### Share of Pb replaced by Cd and the volume per atom of Pb (fcc)

We seek the share of Pb replaced by Cd at which Pb (fcc) has a volume per atom of 22.048 Å³, within 0.500 Å³. The answer comes from r2SCAN calculations in VASP. The calculations can be done at 0, 25, 50, 75 and 100 % only.

The search begins at 0 %, with a result of 31.264 Å³. The search started from an extreme setting. That run gave a value that was too high. All remaining settings therefore lie on one side. The next choice was 25 %, which gave 29.256 Å³. The last step went the right way but not far enough. So the next run is at 50 %, further on. It gives 26.898 Å³. The step helped but was too small. Going on to 75 % gives 24.580 Å³. This moved toward the target, but not far enough. We go further, to 100 %. The result is 21.851 Å³. This matches the target within the tolerance, so the search ends after five runs.